The task is to identify which of 13 crystals of two elements has a band gap of 2.312 eV within 0.090 eV. Candidates are calculated one after another with TASK, using GPAW 26.7.0. The geometries were not relaxed in these calculations but had been optimized earlier with HSE06+D3.

The candidates are listed below together with their mean atomic masses, which are known in advance.

| candidate | mean atomic mass (u) |
|---|---|
| Al2Te5 (C2/m) | 98.9 |
| ZrS2 (CdI2 type) | 51.8 |
| GaSe (P-6m2) | 74.3 |
| CS2 (rutile) | 25.4 |
| MoS2 (P6_3/mmc) | 53.4 |
| CO2 (P4_2/mnm) | 14.7 |
| Te2C (rutile) | 89.1 |
| SeC (Pnma) | 45.5 |
| AsCl5 (C2/m) | 42.0 |
| InSe (P6_3/mmc) | 96.9 |
| ZrS3 (P2_1/m) | 46.9 |
| Se2C (rutile) | 56.7 |
| GaSe (R3m) | 74.3 |

Earlier results for crystals of two elements show that those with a higher mean atomic mass mostly have a smaller band gap. This was used to guide the choice of candidates.

1. For CO2, the first candidate, the band gap is calculated to be 9.457 eV.
2. As the value exceeds the target, a candidate with a higher mean atomic mass is chosen, namely InSe (96.9 u), which yields 1.651 eV.
3. The straight line through the latest two results reaches the target near a mean atomic mass of 89.9 u. Te2C, whose mean atomic mass of 89.1 u is the closest of the remaining candidates, is calculated next and gives 1.973 eV.
4. With the result below the target, GaSe (P-6m2) is selected next for its lower mean atomic mass of 74.3 u. This yields 2.325 eV.

As this value lies within the tolerance of the target, the search among the crystals was concluded with this candidate.